At which pressure does the volume per atom of Cr3Si (Pm-3n) come to 11.32 Å³? The answer is found by calculations with PBE in GPAW. A deviation of up to 0.03 Å³ is accepted. The available settings are limited to 0, 4, 8 and 16 GPa.

The starting setting is 0 GPa. The calculated value there is 11.51 Å³. The value so far is too high. Since pressure lowers the volume per atom, the next setting is taken from the side this points to. That setting is 4 GPa. It gives 11.33 Å³. The result is close enough to the target. The search finishes after two runs.